Which biaxial strain in the (001) plane brings the density of HfTa5Si3C3 (Cm) to a set value?

You vary the biaxial strain in the (001) plane for HfTa5Si3C3 (Cm) until its density comes to 12.34 g/cm³ within 0.02 g/cm³. The calculations run in the unnamed code with PBEsol. Only the settings -3, -2, -1 and 0 % are available for runs.

Run one uses 0 % and returns 11.96 g/cm³. The current value is too low. From physics we know that stretching a crystal usually lowers its density, so -1 % is the sensible next choice. It yields 12.09 g/cm³. The last two runs, joined by a straight line, suggest about -2.9 %. The closest available choice is -3 %, and it yields 12.33 g/cm³. The value is within the tolerance, and the search ends after three runs.